# Searching films with (11-20) faces for a chosen electron affinity

This search goes through 13 films with (11-20) faces to find one with an electron affinity of 1.434 eV, within 0.080 eV. Candidates are calculated one by one with r2SCAN, using VASP. The crystal structures were relaxed beforehand with a different method, PBE. The following table gives the band gap of the candidates, taken from earlier calculations.

\begin{tabular}{lrrr}
\hline
candidate & crystal structure & film & band gap (eV) \\
\hline
HgCdSe2(11-20) & P3m1 & 8.8 Å & 1.35 \\
CsRbI2(11-20) & – & 11 Å, Rb at the surface & 4.09 \\
AlIn4As3P2(11-20) & R3m & 8.5 Å & 1.44 \\
AlIn2Sb2As(11-20) & P3m1 & 9.0 Å & 1.16 \\
Cd2TeS(11-20) & – & 8 Å, Te at the surface & 2.24 \\
GaIn2SbP2(11-20) & P3m1 & 4.3 Å & 1.83 \\
Mg2AsI(11-20) & R3m & 11.2 Å & 1.65 \\
ScInN2(11-20) & R-3m & 9.9 Å & 0.64 \\
BaMg2P2(11-20) & P-3m1 & 13.2 Å & 1.74 \\
SnPb2SeS2(11-20) & P3m1 & 8.5 Å & 1.27 \\
GaAlP2(11-20) & R3m & 7.8 Å & 1.65 \\
Al3GaAs3P(11-20) & R3m & 10.0 Å & 1.17 \\
Si2GeSn(11-20) & P3m1 & 4.1 Å, H-capped & 3.03 \\
\hline
\end{tabular}

Among films with (11-20) faces, a larger band gap mostly goes with a smaller electron affinity, as earlier results show. We use this to choose among the candidates.

Starting with GaIn2SbP2(11-20), we obtain 3.639 eV. To lower the result, we choose a larger band gap. The candidate CsRbI2(11-20) (4.09 eV) gives 1.383 eV. This crystal meets the target of 1.434 eV within the tolerance. The search ends here, after two runs.